### A search over crystals that contain oxygen for a given refractive index

Which of the 13 crystals that contain oxygen reaches a refractive index of 1.78, within 0.03? The candidates are calculated in turn with PBE, using Quantum ESPRESSO. Before the present calculations, all structures were relaxed with PBEsol. Earlier calculations give the minimum direct gap for each candidate, as shown below.

```
candidate         structure  minimum direct gap (eV)
CdAs2O6               P-31m                     2.55
BaTiO3                 Amm2                     2.55
PbTiO3                 Amm2                     2.32
AlBO3                  R-3c                     6.04
CO2                P4_12_12                     6.80
BaTiO3     cubic perovskite                     1.98
Mg4TiSiO8             F-43m                     4.70
ZnBe3O4               I-42m                     4.49
SrTiO3     cubic perovskite                     2.25
YAlO3                  R-3c                     5.18
ScAl3O6               P-3m1                     4.36
ZrHfO4                 Cmmm                     3.71
AgBiO2             P6_3/mmc                     1.68
```

Among crystals that contain oxygen, a larger minimum direct gap has mostly been found together with a lower refractive index in earlier results. The search makes use of this.

1. For ScAl3O6, taken first, the result is 1.90.
2. The result exceeds the target. The next candidate therefore has a larger minimum direct gap: Mg4TiSiO8 (4.70 eV), which gives 1.86.
3. According to a straight line through the last two points, the target lies at a minimum direct gap of about 5.38 eV. The remaining candidate closest to this is YAlO3 (5.18 eV), giving 2.06.
4. Against expectation, the result for YAlO3 is further from the target than before. Other factors besides the minimum direct gap must play a role. We continue. Since the value lies above the target, CO2 follows, with its larger minimum direct gap of 6.80 eV. It yields 1.80.

The result falls within the tolerance, and the search among the crystals stops here after four runs.